The question is which biaxial strain in the (001) plane gives GdZn2AgPt2 (Imm2) a volume per atom of 17.19 Å³, with a tolerance of 0.04 Å³. Runs with PBE in VASP 6.6.1 settle it. The setting must come from the list -2.4, -1.2, 0, +1.2 and +2.4 %, as these are the only values at which a run is possible.

The first run, at 0 %, gives 17.63 Å³. So far the value is too high. Given that stretching a crystal usually gives it more volume, the search turns to -1.2 %, where the calculation yields 17.42 Å³. A straight line through the last two runs reaches the target at about -2.5 %. The nearest available setting is -2.4 %, and it gives 17.21 Å³. The result is close enough to the target of 17.19 Å³, so no further run is needed.